## Search over biaxial strain in the (001) plane for a chosen minimum direct gap of Zn2SeS (P-4m2)

I want the biaxial strain in the (001) plane that brings the minimum direct gap of Zn2SeS (P-4m2) to 1.157 eV, within 0.010 eV, and I find it through LDA calculations in Elk. The geometries come from a prior relaxation carried out with PBEsol. Runs are possible at 0, +1.5, +3 and +4.5 %, and at no settings outside this list.

The first run, at 0 %, gives 1.445 eV.

Because the first run, at the end of the range, gave a value that was too high, I could only move in one direction. I chose +3 % and obtained 1.266 eV.

A straight line through the last two runs reaches the target at about +4.8 %. The nearest available setting is +4.5 %, which gives 1.158 eV.

That is within the tolerance, so the search stops here.